Which strain along [111] under uniaxial stress brings LiTi4CuS8 (F-43m) to the wanted volume per atom

At which strain along [111] under uniaxial stress does LiTi4CuS8 (F-43m) reach a volume per atom of 18.150 Å³, within 0.010 Å³? I worked this out with r2SCAN calculations in the unnamed code. The setup allows runs at -2, -1, 0, +1 and +2 %, but not at any other setting.

The run at 0 % came first, with 18.084 Å³. With the current value too low, and given that stretching a crystal usually gives it more volume, the sensible next step was +2 %. It produced 18.229 Å³.

Going by a straight line through the last two points, about +0.9 % should hit the target. The nearest setting, +1 %, gave 18.156 Å³. That was close enough, so the search ended after three runs.